**Which strain along [010] under uniaxial stress gives the target density in Ti2NClF2 (Pmmm)**

For Ti2NClF2 (Pmmm), the density is to be brought to 3.905 g/cm³ within 0.005 g/cm³ by choosing the strain along [010] under uniaxial stress. Runs use PBEsol in SIESTA 5.4.2. The available settings are -3, -2, -1 and 0 %, and no others.

First run at -1 %: the result is 3.844 g/cm³. So far the result is too low. It is known that stretching a crystal usually lowers its density. The search therefore moves to -3 %, which gives 3.905 g/cm³. This is close enough, and the search ends.